At what strain along [001] under uniaxial stress does HfTiCN (Pm) have a volume per atom of 11.159 Å³, within 0.008 Å³? MACE-MPA-0 runs in MACE are used to find out. Runs are possible only at -0.8, 0, +0.8 and +1.6 %.

Run one: 0 %, giving 11.054 Å³. Current value: too low. It is known that stretching a crystal usually gives it more volume. Accordingly, +0.8 % comes next and gives 11.106 Å³. The last two results, joined by a straight line, point to about +1.62 %. At +1.6 %, the closest setting, the value is 11.159 Å³. Here the search ends, since the result is within the tolerance.